## Finding the share of Hf replaced by Zr that gives HfS2 (CdI2 type) a chosen band gap

At what share of Hf replaced by Zr does the band gap of HfS2 (CdI2 type) come to 1.67 eV, within 0.01 eV? To answer this, we carried out HSEsol calculations with VASP. We did not relax the structures again. They had already been relaxed with r2SCAN+D3(BJ). The setting can take only the values 0, 33.3, 66.7 and 100 %, and no other values were available for the calculations.

At 0 %, the first calculation yields 1.74 eV. Because the first run was made at an extreme setting and its value came out too high, the search can move in one direction only. With 66.7 %, the result is 1.62 eV.

Fitting a straight line to the last two points gives an estimate of about 39 %. The next run is at the nearest available setting, 33.3 %, and gives 1.67 eV. This is within the tolerance, so the search is complete.